Tuning the minimum direct gap of ZnTe (zinc blende) by biaxial strain in the (001) plane

This search looks for the biaxial strain in the (001) plane giving ZnTe (zinc blende) a minimum direct gap of 0.72 eV, with a tolerance of 0.02 eV. Each run is a WC calculation in FLEUR. The crystal structures had been relaxed beforehand with PBE. We can run at 0, +1.2, +2.4 and +3.6 % and at no other settings.

A first calculation at 0 % comes out at 0.95 eV. As the opening run used the end-most setting and the result was too high, the search can only go one way from here. +1.2 % gave 0.84 eV. By a linear estimate the target sits at about +2.5 %, so the next run is at the nearest available setting, +2.4 %. Result: 0.73 eV. That is within the tolerance of the target, so the search stops here after three runs.